## Screening films that contain scandium by electron affinity

Which of 14 films that contain scandium has an electron affinity of 2.14 eV, within 0.07 eV? We calculate the electron affinity for one candidate at a time, with HSEsol in VASP. We take the structures as relaxed with PBE. Earlier work gives us the band gap for all candidates. The table collects them.

| candidate | crystal structure | film | band gap (eV) |
|---|---|---|---|
| YScInN3(010) | – | 7 Å, Y at the surface | 2.2 |
| YScAlInN4(010) | Cm | 8.8 Å | 2.2 |
| ScAlGaN3(010) | Imm2 | 6.6 Å | 3.0 |
| Sc2AlN3(10-10) | P-3m1 | 13.4 Å | 1.8 |
| ScAlN2(110) | P4/mmm | 6.5 Å | 2.3 |
| Lu2Sc2BiSb2P(11-20) | – | 9 Å, P at the surface | 0.6 |
| YScN2(001) | – | 9 Å, Y at the surface | 1.0 |
| ScN(001) | – | 9 Å, Sc at the surface | 1.0 |
| Li2ScBiS4(010) | C2/m | 9.5 Å | 1.8 |
| Sc2GaN3(10-10) | P-3m1 | 10.9 Å | 2.0 |
| ScInN2(11-20) | R-3m | 9.9 Å | 1.3 |
| YSc3In3Bi2N9(010) | – | 7 Å, Bi at the surface | 1.2 |
| Lu2Sc2BiSb2As(11-20) | – | 9 Å, As at the surface | 0.5 |
| Sc2AlInN4(11-20) | P3m1 | 8.7 Å | 2.4 |

Earlier results for films that contain scandium show that those with a larger band gap mostly have a smaller electron affinity. We use this to guide the choice.

First we calculate Lu2Sc2BiSb2P(11-20). We get 3.78 eV.

The result lies above the target. The next candidate needs a larger band gap. We take Sc2AlInN4(11-20) (2.4 eV) and get 2.70 eV.

We need a lower value, so we move to a larger band gap. ScAlGaN3(010) has 3.0 eV and gives 2.14 eV.

So this crystal is the one we want. The search ends.